Question: which of 11 crystals of space group R-3m has an effective electron mass of 0.9 mₑ, within 0.1 mₑ? The effective electron mass is calculated for one candidate at a time with PBEsol in VASP 6.6.1. Below are the candidates with their band gap, obtained in earlier calculations.

| candidate | band gap (eV) |
|---|---|
| NaPt2S3 | 1.013 |
| Sr2PBr | 1.395 |
| Pb2TeSe | 0.416 |
| Zr2HfTiO8 | 1.960 |
| Zr2Hf3O10 | 3.470 |
| Ca2AuBrO2 | 2.788 |
| KLuS2 | 2.104 |
| Li4MgP2 | 0.677 |
| InAg7O4 | 0.336 |
| Mg2AlIn3O8 | 2.110 |
| CsBiS2 | 1.218 |

For crystals of space group R-3m, earlier results link a larger band gap to a larger effective electron mass in most cases. The choice of candidates follows that trend.

Starting with Pb2TeSe gives an effective electron mass of 0.1 mₑ. Too low. Moving to a larger band gap, the next candidate is KLuS2 (2.104 eV), which gives 0.5 mₑ. Next, Ca2AuBrO2, picked for its larger band gap of 2.788 eV because the last value was too low. It returns 0.5 mₑ. Since the result falls short, Zr2Hf3O10 is chosen for its larger band gap of 3.470 eV. Result: 0.9 mₑ. That matches the target of 0.9 mₑ, and the search ends after four runs.